The task is to find the biaxial strain in the (001) plane at which MnCoNi2 (Pmmm) has a density of 8.87 g/cm³, give or take 0.01 g/cm³. We use SevenNet-0 in SevenNet 0.13.0 and try one setting after another. Only -2.4, -1.6, -0.8 and 0 % are available as settings for the runs, and any answer must be chosen from among them.

The first run is made at 0 % and gives a value of 8.64 g/cm³.
With a value that is too low, we can use what physics tells us to pick the next setting. In this case stretching a crystal usually lowers its density, which points toward -0.8 %, and that setting gives 8.71 g/cm³.
If we draw a straight line through the two most recent results, it meets the target near -2.63 %. We therefore run at -2.4 %, the closest available setting, and get 8.87 g/cm³.
This is close enough to 8.87 g/cm³ to count as a match, so no further runs are needed. In total we made three runs.